The strain along [100] under uniaxial stress that brings the uniaxial stress of V3Bi3N8 (Pm) to -0.83 GPa ± 0.10 GPa is sought, using PBE in VASP. Permitted settings for the runs are -2.4, -1.2, +1.2 and +2.4 %. Intermediate values are not available.

At -1.2 %, the result is -0.56 GPa. The value is too high. Since more stretching needs more tensile stress, the next run uses -2.4 %, which gives -1.11 GPa. Look at -2.4 % and -1.2 %. No other setting lies between them. The target of -0.83 GPa falls between their results. But both results miss the tolerance. So the search ends with -1.2 % as the closest, at -0.56 GPa. Drawing a straight line between the two results gives about -1.8 %.